**Screening crystals that contain vanadium for a wanted quasiparticle mass enhancement**

Question: which of 10 crystals that contain vanadium has a quasiparticle mass enhancement of 2.6, within 0.1? The quasiparticle mass enhancement is calculated for one candidate at a time, with PBEsol+DMFT in w2dynamics 1.1.5 on the bands of Quantum ESPRESSO 7.5. Relaxation of the structures was done separately, with r2SCAN, before the runs listed here. The calculations assume a paramagnet at 600 K.

Earlier calculations give the maximum instantaneous d-shell moment of each candidate:

| candidate | structure | max. instantaneous moment of a d shell (μB) |
|---|---|---|
| Nb2V2Si4As3P | I4mm | 1.796 |
| VMnGaNi | F-43m | 1.981 |
| VGaS2 | R-3m | 1.885 |
| Ti2VSiC4 | P3m1 | 1.690 |
| VCo2SiGe | Cmcm | 2.499 |
| Zr2Ta2VN5 | P-6m2 | 1.698 |
| VGe | P2_13 | 1.911 |
| TiV3Cr8 | P-4m2 | 1.956 |
| V2W | I4/mmm | 1.848 |
| VGe2 | I4/mmm | 1.903 |

Earlier results for crystals that contain vanadium show that those with a larger maximum instantaneous d-shell moment mostly have a larger quasiparticle mass enhancement. This guides the choice. Starting with V2W, the quasiparticle mass enhancement comes out at 1.2. The result lies below the target. The next candidate therefore has a larger maximum instantaneous d-shell moment: VCo2SiGe, at 2.499 μB, which gives 2.6. This crystal fits the target, and the search ends after two runs.